At which share of Ge replaced by As does the lattice parameter c of Mn2Ge (P6_3/mmc) come to 4.9657 Å, within 0.0005 Å? This is answered with calculations in the unnamed code, using PBEsol. We can run calculations at the following settings only: 0, 8.33, 16.67 and 25 %.

We begin with a run at 0 %. This gives 4.9762 Å.
With the starting setting at the edge of what is available and its result above the target, the search can only proceed in one direction. It moves to 8.33 %, where the calculation returns 4.9737 Å.
The value moved toward the target without reaching it. The search continues in the same direction at 25 %. It yields 4.9655 Å.
This is within the tolerance of the target. The search stops here.

Here is the complete list of runs described above. They appear in the order in which they were carried out.

```
share replaced (%)	c (Å)
0	4.9762
8.33	4.9737
25	4.9655
```